### Band gap across crystals of space group P6_3/mmc: finding a suitable candidate

Among 8 crystals of space group P6_3/mmc, we want the one whose band gap lies within 0.090 eV of 3.715 eV. We calculate the band gap for one candidate at a time with HSEsol, using VASP. The structures used here were first relaxed with LDA. The tabulated values were then calculated on those fixed structures.

The table below gives the known mean atomic mass of each candidate.

| candidate | mean atomic mass (u) |
|---|---|
| CuScO2 | 35 |
| CsLiO | 52 |
| LiAgO | 44 |
| NaLiO | 15 |
| RbLiO | 36 |
| InCuO2 | 53 |
| AlCuO2 | 31 |
| GaCuO2 | 41 |

In earlier results for crystals of space group P6_3/mmc, candidates with a higher mean atomic mass mostly showed a smaller band gap. That trend guides the selection here.

We start with CsLiO. It gives 2.979 eV. Too low. We move to a crystal with a lower mean atomic mass, namely LiAgO (44 u), which gives 0.000 eV. LiAgO went the wrong way, contrary to the rule of thumb. Clearly the mean atomic mass does not decide everything here, and we carry on. To bring the value up toward the target, we try a lower mean atomic mass. NaLiO, at 15 u, gives 5.061 eV. To bring the value down toward the target, we try a higher mean atomic mass. AlCuO2, at 31 u, gives 3.696 eV. That meets the requirement, and this crystal is the one the search was after. The search took four runs.